**Locating the biaxial strain in the (001) plane at which Si5GeN8 (Pm) reaches a set in-plane stress**

The aim is to find the biaxial strain in the (001) plane at which Si5GeN8 (Pm) has an in-plane stress of 4.471 GPa, to within 0.500 GPa. Calculations use GFN1-xTB in tblite. We can run the calculation at -1.5, -0.75, +0.75 and +1.5 %, but not at any other setting.

The search begins at +0.75 %, which gives 2.368 GPa. The current result is too low, and more stretching needs more tensile stress. The search accordingly continues with +1.5 % and obtains 4.661 GPa. The result is close enough to 4.471 GPa, and no further runs are needed. By interpolation, the setting for exactly 4.471 GPa lies near +1.438 %.